The aim was to find the strain along [11-20] under uniaxial stress at which the mean nearest-neighbour distance of CdHgS2 (P3m1) came to 2.5288 Å, within 0.0006 Å. The runs used PBEsol in GPAW 26.7.0. Only a fixed set of settings was available for the simulations: -2, -1, 0, +1 and +2 %.

The initial run was made at 0 % and gave 2.5329 Å.

With the current value too high, the search drew on a basic fact: stretching a crystal usually moves its atoms apart. Following it, the next run was made at −2 % and gave 2.5272 Å.

The last two runs, joined by a straight line, pointed to roughly −1.4 %. At −1 %, the closest setting on offer, the result was 2.5300 Å.

The search ended without a match. Between −2 % and −1 %, adjacent in the list of settings, the result passed through 2.5288 Å, but neither run was close enough. The nearer result belonged to −1 %, at 2.5300 Å. Drawing a straight line between the two suggested the target would be reached at roughly −1.4 %.